## Screening of crystals of space group Pmn2_1 for a chosen minimum optical phonon frequency

The aim is to identify, among 10 crystals of space group Pmn2_1, one with a minimum optical phonon frequency of 31.5 cm⁻¹ (within 3.0 cm⁻¹), calculating candidates one after another with PET-OMat-S+D3(BJ) in UPET.

Below, the candidates are listed together with their mean atomic mass, which is known beforehand.

| candidate | mean atomic mass (u) |
|---|---|
| SnO | 67 |
| CsRbPb2I6 | 139 |
| WMoTe2Se2 | 115 |
| CsRbPb2Cl6 | 85 |
| WMoTeSe3 | 107 |
| WMoSe3S | 91 |
| Al2AsP | 40 |
| MgMnTe2 | 84 |
| Sb2S2IBr | 86 |
| ScNbSi2 | 49 |

Since, for crystals of space group Pmn2_1, a higher mean atomic mass has mostly been found together with a lower minimum optical phonon frequency, this trend served as a guide for the choice.

1. To begin, WMoSe3S is taken, giving a minimum optical phonon frequency of 23.9 cm⁻¹.
2. Since the value is below the target, the next choice is Sb2S2IBr, whose mean atomic mass is lower at 86 u. The result is 30.0 cm⁻¹.

Hence this crystal is the one being looked for, and no further candidates need to be examined.